Screening films that contain silicon for a target ionisation energy

Among 9 films that contain silicon, one with an ionisation energy of 7.095 eV, within 0.100 eV, is sought. Calculations use PBEsol in VASP, one candidate per run.

The candidates and their band gaps, from earlier calculations:

```
candidate        crystal structure                    film  band gap (eV)
SiC(010)                        Cm                   5.9 Å           0.23
Y2Si2O7(110)                  C2/m                   5.4 Å           3.75
SiGe5(100)                    Imm2         6.0 Å, H-capped           1.31
SiGeSn2O8(100)                Cmm2                   9.6 Å           0.92
MgAl2Si2(11-20)              P-3m1                   4.1 Å           0.28
SiGeP2(010)                     Cm                   3.5 Å           0.53
ThSiO4(110)                      –  13 Å, O at the surface           4.32
TiSiN2O(010)                    Cc                  11.6 Å           1.86
HfNiSi(110)           half-Heusler                   4.0 Å           0.24
```

Among films that contain silicon, a larger band gap has mostly gone with a higher ionisation energy in earlier results. The search uses this to choose candidates.

SiGeP2(010) is calculated first and gives 5.046 eV.

Y2Si2O7(110) follows, chosen for its larger band gap of 3.75 eV. Result: 6.162 eV.

The result is below target. Next is ThSiO4(110), with a larger band gap of 4.32 eV, giving 7.089 eV.

With this result inside the tolerance, this crystal is the answer. The search ends.